Candidates: 9 films that contain zirconium. Target ionisation energy: 4.0 eV, within 0.1 eV. Method: LDA in VASP 6.6.1, one candidate at a time. These calculations start from structures relaxed with PBEsol. Earlier calculations supply the band gap for each candidate. The table below gives them.

```
candidate       crystal structure    film  band gap (eV)
BaCaZr2O6(100)               Imm2  11.7 Å            3.8
ZrInAgTe3(010)             P2_1/m   4.1 Å            1.0
ZrO2(100)                  Pca2_1  10.5 Å            3.4
ZrTiO4(100)                  C2/m  12.1 Å            3.0
ZrSiC2(11-20)                 R3m   9.9 Å            0.7
ZrSiO4(001)                I4_1/a  10.5 Å            4.1
Ba2ZrO4(001)               I4/mmm  20.2 Å            2.9
ZrSeO(001)                  P2_13  11.6 Å            1.4
ZrHfO4(010)                    Pc  15.7 Å            3.6
```

Earlier results for films that contain zirconium show a trend. Those with a larger band gap mostly have a higher ionisation energy. This guides the choice.

The search starts with ZrSiO4(001). The result is 7.7 eV. That is too high. The next candidate has a smaller band gap: ZrInAgTe3(010), at 1.0 eV. It gives 5.6 eV. The value lies above the target. A candidate with a smaller band gap is needed. ZrSiC2(11-20), at 0.7 eV, gives 3.9 eV. This is the crystal sought. The search ends after three runs.